At which pressure does the mean nearest-neighbour distance of MoB2 (P6/mmm) reach 1.9552 Å, within 0.0020 Å? Calculations with PET-MAD-S 1.6 in UPET answer this. Calculations can be run only at the settings 0, 4, 8, 12 and 16 GPa, so the answer has to be taken from among these values.

Starting at 0 GPa, the calculation gives 1.9669 Å.

Here the value is too high, and pressure usually brings the atoms closer together. This points to 8 GPa as the next setting, which yields 1.9467 Å.

A straight line through the last two runs reaches the target at about 4.6 GPa. The nearest available setting is 4 GPa, which gives 1.9564 Å.

This is close enough to the target to fall within the tolerance, and the search finishes with three runs.